Target: a volume per atom of 14.58 Å³ for AlBPN (P-6m2), within 0.04 Å³. I vary the share of Al replaced by Ga and calculate with PBE+D3(BJ), using Quantum ESPRESSO. The available settings are 0, 33.3, 66.7 and 100 %, and nothing in between.

Starting point 33.3 %. Result: 14.33 Å³. The result is too low. With only one point I do not know which way to move, so I run 100 %: 14.84 Å³. The last two points, joined by a straight line, put the target near 66 %. Closest available: 66.7 %. It gives 14.57 Å³. That meets the target of 14.58 Å³, and I end the search.